The aim was to find the strain along [100] under uniaxial stress at which the band gap of CdSn5O6 (Cm) reached 0.322 eV, within 0.009 eV. Calculations with rVV10 in VASP 6.6.1 were used. The crystal structures had been relaxed with PBE+D3(BJ) before these calculations. Runs were possible only at -1.5, -0.75, 0, +0.75 and +1.5 %.

At 0 %, the first run gave 0.361 eV. One run above the target left the direction open, so the next was made at +0.75 %. It gave 0.319 eV. This was within the tolerance, and the search for 0.322 eV ended after two runs.